We sought the pressure at which the lattice parameter b of CaSi (Cmcm) reaches 10.54 Å, within 0.02 Å, using PBEsol calculations in VASP. Runs can be carried out only at 0, 2, 4, 6 and 8 GPa, with no intermediate settings.

A first calculation at 0 GPa gives a value of 10.66 Å.

With the current value too high, the choice of the next setting follows from the fact that pressure usually shortens the lattice parameters. Accordingly, 4 GPa is calculated next and yields 10.43 Å.

The linear estimate based on the last two runs is about 2.1 GPa, and the closest setting that can be used, 2 GPa, gives 10.54 Å.

The result lies close enough to 10.54 Å to fall within the tolerance, and no further runs are needed.